The task is to find, among 10 crystals of space group Pmm2 that contain phosphorus, one whose bulk modulus equals 56.3 GPa within 0.7 GPa. Calculations with GFN1-xTB in tblite 0.8.0 are done one candidate at a time. Earlier calculations give the mean nearest-neighbour distance for every candidate. The following table lists them.

| candidate | mean nearest-neighbour distance (Å) |
|---|---|
| AlGa3SbP3 | 2.44 |
| AlGa5As4P2 | 2.45 |
| Al6AsP5 | 2.39 |
| Al3AsP2 | 2.39 |
| Ga4SbAs2P | 2.49 |
| Al2Ga2AsP3 | 2.40 |
| Al7GaAs4P4 | 2.39 |
| B3AsP2 | 1.99 |
| In4As3P | 2.61 |
| Al2InAuP4 | 2.40 |

For crystals of space group Pmm2 that contain phosphorus, earlier results indicate that the mean nearest-neighbour distance and the bulk modulus tend to move in opposite directions. This informs which candidate to try.

The starting candidate is AlGa3SbP3. The value obtained is 66.8 GPa. The result lies above the target. We therefore turn to a crystal with a larger mean nearest-neighbour distance: Ga4SbAs2P, at 2.49 Å. Its value is 59.5 GPa. The value is too high. A larger mean nearest-neighbour distance is called for, so In4As3P comes next (2.61 Å). The result is 56.2 GPa. The result matches the target of 56.3 GPa. This crystal is the one sought.